This section finds the biaxial strain in the (001) plane at which Co (fcc) has an in-plane stress of 4.14 GPa, within 0.40 GPa. The runs use r2SCAN in VASP. The calculations cover only the settings -2.4, -1.2, +1.2 and +2.4 %.

The search starts at +1.2 %. This gives 2.79 GPa. So far the value is too low. It is known that more stretching needs more tensile stress. The search therefore moves to +2.4 %, which gives 4.94 GPa. The best available setting is +2.4 %, with 4.94 GPa. It is not within the tolerance of the target, 4.14 GPa. The target falls between the results of the neighbouring settings +1.2 % and +2.4 %. Interpolating linearly between them gives about +2.0 %.